The aim was to find the biaxial strain in the (10-10) plane that brings the volume per atom of AlAgS2 (P3m1) to 18.588 Å³, within 0.020 Å³. The calculations used r2SCAN in the unnamed code. Calculations are available only at -1, -0.5, 0, +0.5 and +1 %.

The first run, at 0 %, gave 18.349 Å³. So far the result is too low. It is known that stretching a crystal usually gives it more volume. The search therefore moves to +0.5 %. There the value is 18.468 Å³. The last two runs define a straight line that meets the target at roughly +1.00 %. The nearest setting we could use was +1 %, and it gave 18.587 Å³. This meets the tolerance. In total, the search required three runs.